The aim is to identify, among 14 crystals that contain gallium, one with an effective electron mass of 0.330 mₑ within 0.020 mₑ. The candidates are calculated one after the other with LDA in Quantum ESPRESSO.

From earlier calculations, the minimum direct gap is known for each of the candidates. The table below gives these values.

```
candidate,structure,minimum direct gap (eV)
Al2GaN3,I-4m2,3.4
Sc3GaIn2N6,C2/m,0.8
GaIn4P5,Cm,0.7
Al2GaInSe6,Cm,1.2
ScAlGa2N4,Cmmm,0.5
Al2GaN3,P-3m1,4.0
Sc2GaInO6,P-3m1,2.3
AlGaO3,C2/m,3.4
AlGaIn4N6,P3m1,0.4
Sc3Ga2N5,C2/m,1.4
ScAlGaN3,P3m1,1.9
Ga2InP3,I-4m2,1.2
GaCu2BSe4,I-4,1.0
GaP,R-3m,1.1
```

For crystals that contain gallium, a larger minimum direct gap has mostly been found to go with a larger effective electron mass in earlier results, and the choice of the next candidate is guided accordingly.

A value of 0.204 mₑ results for Al2GaInSe6, the first candidate. The value is too low. The next candidate is therefore Sc2GaInO6, whose minimum direct gap is larger, at 2.3 eV, and for which 0.298 mₑ is obtained. To raise the result, a crystal with a larger minimum direct gap is required, and AlGaO3, with 3.4 eV, is selected. It gives 0.339 mₑ. This crystal meets the target of 0.330 mₑ within the tolerance and is thus the one that was sought. The search required three runs.